The aim is to find, among 9 films that contain tellurium, a crystal whose ionisation energy is 4.564 eV to within 0.040 eV. Candidates are calculated one after another using PBE in CP2K 2026.2. The structures used here are those obtained from an earlier relaxation with LDA. The band gap of each candidate is known from earlier calculations and is listed below.

| candidate | crystal structure | film | band gap (eV) |
|---|---|---|---|
| Cd3Te2Se(11-20) | P3m1 | 4.5 Å | 2.2 |
| CdSnTe2(11-20) | R-3m | 4.3 Å | 0.8 |
| Cd5Te4S(11-20) | R3m | 8.9 Å | 1.6 |
| Sb4Te3Se3(010) | Cm | 6.2 Å | 0.3 |
| ZnCdTeSe(11-20) | R3m | 12.7 Å | 1.2 |
| MgSnTeS(11-20) | R3m | 18.3 Å | 0.5 |
| Zr2TeSO2(100) | P2_1 | 5.8 Å | 1.0 |
| ScIn3Te4(100) | I-42m | 12.4 Å | 0.4 |
| CdHgTeS(11-20) | P3m1 | 4.3 Å | 1.9 |

The selection is guided by a trend seen in earlier results for films that contain tellurium: those with a larger band gap tend to have a higher ionisation energy. The first result, for Zr2TeSO2(100), is 4.954 eV. The value lies above the target. Moving to a smaller band gap, the next choice is ScIn3Te4(100) (band gap: 0.4 eV), with the result 4.940 eV. Being too high, the last result points to a smaller band gap. Sb4Te3Se3(010), with 0.3 eV, is calculated next and gives 4.342 eV. Result: no crystal found. Judging by the results so far and the rule that guided the search, the band gap of the sought crystal is expected to lie between 0.3 eV and 0.4 eV. No untried candidate lies in this interval. The closest result was 4.342 eV, for Sb4Te3Se3(010).